**Searching cadmium-doped crystals for a target change in volume per atom**

Which of 11 cadmium-doped crystals has a change in volume per atom of 2.758 %, within 0.100 %? The change in volume per atom is calculated for one candidate at a time with r2SCAN in the unnamed plane-wave code.

The table lists the distance to the site's neighbours of each candidate, taken from earlier calculations.

| candidate | crystal structure | defect | mean distance to neighbours (Å) |
|---|---|---|---|
| AlIn2BN4 | I-4 | Cd-doped, cell of 40 atoms | 2.258 |
| GaAl3N4 | Pm | Cd-doped, cell of 32 atoms | 2.182 |
| AlAgO2 | R-3m | Cd-doped, cell of 28 atoms | 2.212 |
| AlGa2P3 | P3m1 | Cd-doped, cell of 36 atoms | 2.511 |
| ZnCu2GeTe4 | I-4 | Cd-doped, cell of 32 atoms | 2.787 |
| Zr2Au | I4/mmm | Cd-doped, cell of 27 atoms | 3.075 |
| ScN | rock salt | Cd-doped, cell of 54 atoms | 2.370 |
| In2Ag2Se3S | C2 | Cd-doped, cell of 32 atoms | 2.614 |
| InP | wurtzite | Cd-doped, cell of 36 atoms | 2.559 |
| AlGa2InO6 | R3 | Cd-doped, cell of 40 atoms | 2.192 |
| GaInTe2 | R-3m | Cd-doped, cell of 52 atoms | 3.036 |

Earlier calculations on cadmium-doped crystals show distances to the site's neighbours and changes in volume per atom mostly moving in opposite directions: a larger distance to the site's neighbours tends to come with a smaller change in volume per atom. The search relies on this.

Cd-doped InP is calculated first and gives -0.157 %.

This is too low, so the next candidate has a smaller distance to the site's neighbours: Cd-doped GaAl3N4, at 2.182 Å. It gives 2.923 %.

A straight line through the two latest results reaches the target at a distance to the site's neighbours near 2.202 Å. Cd-doped AlGa2InO6 has the closest distance to the site's neighbours of the remaining crystals, 2.192 Å, and yields 2.707 %.

This is the crystal the search was looking for. It took three runs.